Which of 11 crystals that contain rubidium has a minimum direct gap of 1.15 eV, within 0.10 eV? We calculate the minimum direct gap with LDA in FLEUR MaX-R8.1, one candidate at a time. The crystal structures used here come from an earlier relaxation with PBEsol.

We know the mean atomic mass of all candidates in advance, as the table below shows.

```
candidate             mean atomic mass (u)
RbPbI2Br (P4/mmm)                      125
Rb2HgF4 (I4/mmm)                        64
Rb2PtS2 (Immm)                          86
RbKMg2F6 (P4/mmm)                       29
Rb2SnBr6 (Fm-3m)                        85
RbBr (rock salt)                        83
Cs3RbIBrCl2 (P4/mmm)                    95
Rb2Se (antifluorite)                    83
RbCl (rock salt)                        60
RbGeI3 (R3m)                           108
RbTiCuN2 (P-4m2)                        45
```

The choice of the next candidate follows a trend seen in earlier results for crystals that contain rubidium: a higher mean atomic mass mostly comes with a smaller minimum direct gap.

We begin with Rb2Se, which gives 1.98 eV. Since the result exceeds the target, the next candidate has a higher mean atomic mass. We take Cs3RbIBrCl2 (95 u) and find 3.84 eV. The result for Cs3RbIBrCl2 moves away from the target, against the rule of thumb, so the mean atomic mass is not all that counts. We continue the search. We are above the target and move to RbPbI2Br, whose mean atomic mass of 125 u is higher. This gives 1.15 eV. This crystal matches the target 1.15 eV and ends the search after three runs.